The question for TaCrMo2N4 (P-6m2) is at which strain along [11-20] under uniaxial stress its volume per atom reaches 9.72 Å³, within 0.01 Å³. We answer it with PET-OMat-S calculations in UPET. The available settings are -2.25, -1.5, -0.75 and 0 %, and any answer must come from this list.

A first run at 0 % yields 9.85 Å³. Our current value was too high. Physics helps here: stretching a crystal usually gives it more volume. That fixes the side of the next setting, -1.5 %, and the run there gave 9.77 Å³. Taking a straight line through the last two runs, we expect the target near -2.44 %. The run at -2.25 %, the nearest setting available, gives 9.72 Å³. That meets the target of 9.72 Å³ within the tolerance, which ends the search after three runs.